At which biaxial strain in the (110) plane does the band gap of Ca4P2O (I4/mmm) reach 2.179 eV, within 0.007 eV? We answer this with calculations using HSE06@PBE in GPAW 26.7.0. The structures used here come from an earlier relaxation with LDA. Settings in between cannot be run. The allowed settings are 0, +0.75, +1.5 and +2.25 %.

We start at 0 %. The result is 2.135 eV. The first run used the setting at one end of the range, and its result was too low. Only settings on one side of it are left. The next run uses +1.5 %. It gives 2.226 eV.

A straight line through the last two runs reaches the target at about +0.73 %. The nearest available setting is +0.75 %. It gives 2.182 eV. The tolerance is met. The search took three runs in total.

The table below lists all runs described above, in the order in which they were made.

| strain (%) | band gap (eV) |
|---|---|
| 0 | 2.135 |
| 1.5 | 2.226 |
| 0.75 | 2.182 |